## Search among crystals that contain lutetium for a target band gap

The aim is to find, among 12 crystals that contain lutetium, one with a band gap of 3.15 eV, within 0.10 eV. Candidates are calculated one at a time with PBEsol in GPAW 26.7.0. Before these calculations, all structures were relaxed with PBE. For every candidate, the mean atomic mass is known in advance:

| candidate | mean atomic mass (u) |
|---|---|
| LuNbSiGeO8 (I-4m2) | 41.38 |
| LuYO3 (cubic perovskite) | 62.37 |
| Lu2Zn17 (R-3m) | 76.92 |
| La2LuAl3O9 (Cmmm) | 45.18 |
| RbLuO2 (R-3m) | 73.11 |
| Lu2ScAlO6 (P-6m2) | 51.79 |
| LuInO3 (R32) | 67.56 |
| LaLuAl2O6 (R32) | 46.38 |
| LuScP2 (P4/mmm) | 70.47 |
| SrLu2SnO6 (R32) | 65.23 |
| Lu2VCrO6 (P4/mmm) | 54.89 |
| LuHfNbAl (Pmm2) | 118.34 |

In earlier results for crystals that contain lutetium, crystals with a higher mean atomic mass mostly show a smaller band gap, and the candidates are chosen accordingly. First, LuInO3 is calculated, giving 2.14 eV. Too low. Next comes Lu2ScAlO6, whose mean atomic mass is lower at 51.79 u, and it gives 2.83 eV. From a linear estimate through the last two results, the target lies near a mean atomic mass of 44.48 u. The closest remaining candidate is La2LuAl3O9, at 45.18 u, giving 3.22 eV. This is within the tolerance of the target, so this crystal is the one sought.